Which pressure gives CsCdCl3 (cubic perovskite) a minimum direct gap of 3.081 eV, to within 0.009 eV? Runs with r2SCAN in VASP settle the question. For this task, you pick your runs from 0, 0.5, 1 and 1.5 GPa and from nothing else.

The first run, at 0 GPa, gives 2.964 eV. The first value is too low, and the setting behind it already lies at the edge of the range. The remaining candidates all lie on one side, and 1 GPa comes next. It yields 3.082 eV. This lies within the tolerance, so the search stops. Exactly 3.081 eV corresponds to about 0.992 GPa, interpolated between the runs.